Exercise: finding a target Fermi velocity among crystals of the CsCl type

Using SIESTA with AM05, we calculate the Fermi velocity of 12 crystals of the CsCl type, one at a time, looking for a value of 4.57 ×10⁵ m/s within 0.30 ×10⁵ m/s. The table below lists the mean nearest-neighbour distance of every candidate, taken from earlier calculations.

```
candidate	mean nearest-neighbour distance (Å)
SrCd	3.445
NaZn	3.054
FePt	2.610
GaCo	2.464
LuAu	3.012
CaCd	3.251
AlRu	2.576
LaZn	3.195
BaCd	3.579
YCu	2.949
CoNi	2.396
CdAg	2.866
```

In earlier results for crystals of the CsCl type, crystals with a larger mean nearest-neighbour distance have usually had a higher Fermi velocity. The search makes use of this trend.

We start with BaCd. Its Fermi velocity is calculated to be 6.91 ×10⁵ m/s.

The result is above the target, so we move to a crystal with a smaller mean nearest-neighbour distance. We choose SrCd (3.445 Å), which gives 6.04 ×10⁵ m/s.

From a straight line through the two most recent results, we need a mean nearest-neighbour distance of about 3.219 Å. LaZn, with 3.195 Å, is the closest of the remaining candidates and gives 4.45 ×10⁵ m/s.

This is the crystal we were looking for, so the search stops here.